Finding a target volume per atom within crystals of space group P4/mmm that contain platinum

Here I try to find, out of 10 crystals of space group P4/mmm that contain platinum, one whose volume per atom is 11.26 Å³ within 0.20 Å³. Each candidate is calculated separately with PBEsol in VASP 6.6.1.

The table gives the known mean atomic mass of each candidate.

| candidate | mean atomic mass (u) |
|---|---|
| MnNi9Pt2 | 81.1 |
| Fe2PdPt | 103.3 |
| HgPt | 197.8 |
| Al2Pt8Te | 158.4 |
| Ta3Pt5W2 | 188.6 |
| Fe3NiPt2 | 102.7 |
| CoPt | 127.0 |
| CoPtSn4 | 121.5 |
| Al6CuPt | 52.6 |
| NiCu9Pt2 | 85.1 |

For crystals of space group P4/mmm that contain platinum, a higher mean atomic mass has mostly gone with a larger volume per atom in earlier results, and this guided my choice. For Fe3NiPt2, the first candidate, I get 12.80 Å³. To bring the value down, I pick NiCu9Pt2, with a lower mean atomic mass (85.1 u), and get 11.94 Å³. The last two results, joined by a straight line, suggest a mean atomic mass of about 71.2 u. I take MnNi9Pt2 (81.1 u) as the nearest candidate left and get 11.39 Å³. It matches the target of 11.26 Å³, so the search ends with this crystal.